Selection among crystals that contain oxygen by elastic constant C11

Which of 10 crystals that contain oxygen has an elastic constant C11 of 136 GPa, within 8 GPa, is determined by calculating the elastic constant C11 of one candidate at a time with SevenNet-l3i5 in SevenNet 0.13.0.

The candidates and their formation energy, known from earlier calculations, are as follows.

```
candidate            formation energy (eV/atom)
KNaTa2O6 (P4/mmm)                        -2.653
Mg4Sb2O (I4/mmm)                         -0.967
ScAuO2 (R-3m)                            -2.217
Na2PbO2 (I4/mmm)                         -0.966
KNaNb2O6 (R3)                            -2.423
Cu3AuO2 (R-3m)                           -0.325
AlInCdO4 (R3m)                           -1.878
Sr3Ti2NbO9 (P4/mmm)                      -3.021
Sr2LaTaO6 (R-3)                          -3.097
CaZn3O4 (P-43m)                          -1.743
```

Within crystals that contain oxygen, earlier results associate a higher formation energy mostly with a lower elastic constant C11, which guides the choice.

1. The search begins with KNaTa2O6, which gives 418 GPa.
2. Since the value exceeds the target, the search moves to a higher formation energy and takes Cu3AuO2 (-0.325 eV/atom). Its result is 114 GPa.
3. As the result lies below the target, Na2PbO2 is chosen next for its lower formation energy of -0.966 eV/atom. It yields 60 GPa.
4. For Na2PbO2, the result departs from the target instead of approaching it. This indicates that the formation energy does not account for everything. The search continues nonetheless. Since the value falls short of the target, the search moves to a lower formation energy and takes CaZn3O4 (-1.743 eV/atom). Its result is 130 GPa.

CaZn3O4 meets the target with 130 GPa, after four runs.